This section follows a search for the biaxial strain in the (0001) plane that gives AlInAsP (P3m1) a strain normal to the plane of −0.614 %, within 0.060 %, the strain normal to the plane being calculated with GFN1-xTB in tblite. The search is confined to the settings -1, -0.5, +0.5 and +1 %, since these are the only ones at which a run can be made.

At −0.5 %, the starting point, the result is 0.309 %. It is known that a crystal that is stretched in a plane usually gets thinner across it. With the current value too high, this fixes the side on which the search must continue, and the run with +1 % returned −0.612 %. That is close enough to −0.614 %, so no further run is needed.